Looking through crystals that contain cobalt for a given linear thermal expansion coefficient at 300 K

Goal: a linear thermal expansion coefficient at 300 K of 14.2 ×10⁻⁶/K, within 0.3 ×10⁻⁶/K, among 12 crystals that contain cobalt. The linear thermal expansion coefficient at 300 K comes from PBEsol calculations in VASP 6.6.1, one candidate at a time. For each candidate, the table below lists the bulk modulus from earlier calculations.

```
candidate     structure  bulk modulus (GPa)
Al4Co3Os          Im-3m              207.94
CoBi          NiAs type              124.01
NbCo2Rh          P4/mmm              267.80
V3Co              Pm-3n              231.43
NbCoSb     half-Heusler              174.52
Al3Co            P4/mmm              112.83
Be5Co             F-43m              153.90
CoPdO2             R-3m              233.31
CoPtO2             R-3m              270.04
Ta2Co            I4/mcm              240.96
ZrCoP      half-Heusler              183.55
YCo2B2           I4/mmm              152.98
```

For crystals that contain cobalt, those whose bulk modulus is higher have mostly had a linear thermal expansion coefficient at 300 K that is smaller, according to earlier results. That guides which candidate comes next. The calculation for YCo2B2, the first candidate, gives 6.9 ×10⁻⁶/K. The result is below the target. I turn to a crystal with a lower bulk modulus, Al3Co (112.83 GPa), which gives 14.2 ×10⁻⁶/K. That matches the target of 14.2 ×10⁻⁶/K, and the search stops after two runs.